Which of 14 crystals of two elements has an elastic constant C44 of 31 GPa, within 6 GPa? The elastic constant C44 is calculated for one candidate at a time with PBE in ABINIT 10.8.3. Previously calculated mean nearest-neighbour distance for each candidate:

```
candidate    structure  mean nearest-neighbour distance (Å)
AlSb       zinc blende                               2.6952
HfAl3       Cu3Au type                               2.8919
GaN           wurtzite                               1.9694
SnC        zinc blende                               2.2039
Si3Ge5           P-43m                               2.4358
AlP        zinc blende                               2.3853
SiC           wurtzite                               1.8933
ScN        zinc blende                               2.1187
YF3          ReO3 type                               2.1905
InN          rock salt                               2.3538
BaSi2           P4_332                               2.7770
HgO        zinc blende                               2.2947
MgTe         rock salt                               2.9888
BP         zinc blende                               1.9705
```

For crystals of two elements, previous results link a larger mean nearest-neighbour distance to a lower elastic constant C44 in most cases, which informs the next choice.

First calculated: InN, at 117 GPa. This is too high, so the next candidate has a larger mean nearest-neighbour distance: HfAl3, with 2.8919 Å. It gives 71 GPa. Too high. The next choice is MgTe, whose mean nearest-neighbour distance is larger at 2.9888 Å. It yields 28 GPa. This is the crystal that was looked for, after three runs.